Candidates: 17 crystals of three elements. Wanted: a refractive index of 1.997, tolerance 0.100. The refractive index is computed candidate by candidate with PBE in Quantum ESPRESSO 7.5.

The following table gives the minimum direct gap of each candidate. All values come from earlier calculations.

| candidate | structure | minimum direct gap (eV) |
|---|---|---|
| GaAlN2 | Pmc2_1 | 2.857 |
| Si3Ge3N8 | P-6 | 3.027 |
| NaNbO3 | R3m | 3.424 |
| K2BrCl | P4/mmm | 4.619 |
| RbAsF6 | R-3 | 5.057 |
| LiBeSb | P6_3/mmc | 1.463 |
| Ca3CdF8 | Pm-3m | 5.091 |
| MgAgF3 | cubic perovskite | 2.673 |
| LiBeBi | P6_3/mmc | 1.308 |
| Na2BrCl | R-3m | 4.149 |
| YTaO4 | P2/c | 4.435 |
| LiAsF6 | R-3 | 4.736 |
| KNO3 | R3m | 3.003 |
| ZrTiO4 | P2_12_12 | 2.693 |
| Ca3PCl3 | Pm-3m | 1.846 |
| Rb2TeCl6 | Fm-3m | 2.818 |
| AlInO3 | R3c | 2.314 |

The search relies on earlier results for crystals of three elements. In these, the refractive index is mostly lower where the minimum direct gap is larger.

The first candidate is Rb2TeCl6. Its refractive index comes out as 1.759. That is too low. Next comes a crystal with a smaller minimum direct gap: AlInO3, at 2.314 eV. It gives 2.062. The target was 1.997. This crystal meets it. No further candidates are needed.